The candidates are 12 crystals that contain lead, and the target is an effective electron mass of 1.162 mₑ, within 0.040 mₑ. Calculations with revPBE in SIESTA 5.4.2 treat them one at a time. Before these calculations, the geometries were relaxed with PBE. Earlier calculations provide the minimum direct gap of all candidates, as summarized below.

| candidate | minimum direct gap (eV) |
|---|---|
| CaAl4PbSe8 (P422) | 2.749 |
| SrSn2PbO6 (I-42m) | 1.625 |
| CdPbSeS (R3m) | 1.056 |
| CaTiSnPbO6 (I-4) | 2.436 |
| HfAl2PbO6 (Imm2) | 3.433 |
| TiSnPb2O6 (Pmm2) | 1.766 |
| CaAl4PbS8 (P422) | 3.310 |
| Cd5PbSe6 (P3m1) | 1.023 |
| ZnPbSeS (R3m) | 1.108 |
| CdPbS2 (R3m) | 1.586 |
| Pb5Te4S (I4/mmm) | 0.583 |
| CdPbSe2 (R3m) | 1.411 |

Earlier results show a trend among crystals that contain lead: the minimum direct gap and the effective electron mass mostly rise together, so a larger minimum direct gap points to a larger effective electron mass. The candidates are chosen accordingly.

Calculation starts with SrSn2PbO6, whose effective electron mass comes out at 0.439 mₑ.

This is too low, so a crystal with a larger minimum direct gap is next: CaAl4PbSe8, with 2.749 eV. It gives 0.388 mₑ.

CaAl4PbSe8 does not follow the rule of thumb, since its result lies further from the target. Factors besides the minimum direct gap play a part, and the search continues. With the result below the target, the search moves to a larger minimum direct gap and takes HfAl2PbO6 (3.433 eV), which gives 1.157 mₑ.

The search therefore ends here, with this crystal as the one sought.